Here is the question. At which biaxial strain in the (11-20) plane does the band gap of ZnSnO3 (R3c) reach 3.817 eV, within 0.020 eV? We answer it with PBE0 calculations in VASP 6.6.1. The structures were relaxed beforehand. That was done with HSE06. There are runs at -0.75, 0, +0.75 and +1.5 %. Those are the only settings we can use.

First try: 0 %. That gives 3.853 eV. The value is above the target. We do not yet know the direction, so the next run is at +1.5 %. That gives 3.647 eV. The runs at 0 % and +1.5 % enclose the target. So +0.75 %, lying between them, comes next. It gives 3.752 eV. Look at 0 % and +0.75 %, which sit next to each other. The target 3.817 eV falls between their results. But neither one is close enough. Of the two, 0 % comes closest, at 3.853 eV. Drawing a line between them, we would hit the target near +0.27 %.